This search runs through 12 crystals of two elements one by one. It stops at a band gap of 3.259 eV, within 0.200 eV. All calculations use LAK in VASP. Structure relaxation used a different method: r2SCAN+rVV10.

Below, each candidate appears with its known mean atomic mass.

```
candidate,mean atomic mass (u)
SnO (Pmn2_1),67
Se2C (Pna2_1),57
CS2 (rutile),25
AuS2 (Fmmm),87
BN (P-6m2),12
SnCl2 (fluorite),63
PbBr2 (Cmce),122
Sn3Te4 (R-3m),124
SnTe (Cmc2_1),123
CO2 (rutile),15
GeTe (Cmcm),100
AuO2 (Fmmm),76
```

For crystals of two elements, mean atomic mass and band gap tend to move in opposite directions. Earlier results show a higher mean atomic mass mostly paired with a smaller band gap. This steers the choice.

1. The opening candidate, Sn3Te4, yields 0.000 eV.
2. The value lies below the target. A candidate with a lower mean atomic mass is needed. SnCl2, at 63 u, gives 3.168 eV.

The result for SnCl2 is 3.168 eV, which meets the target. The search is done.